The aim of this experiment is to find the biaxial strain in the (100) plane at which TaNbW2C4 (P2/m) has a mean nearest-neighbour distance of 2.194 Å, with a tolerance of 0.001 Å. The runs use r2SCAN in VASP 6.6.1. Calculations are available only at the following settings: -1, -0.5, 0, +0.5 and +1 %.

At 0 %, the starting point, the calculation gives 2.199 Å.

So far the result is too high. It is known that stretching a crystal usually moves its atoms apart. The search therefore continues with -0.5 %, and the calculation returns 2.194 Å. With this the target of 2.194 Å is met within the tolerance, and the search is complete.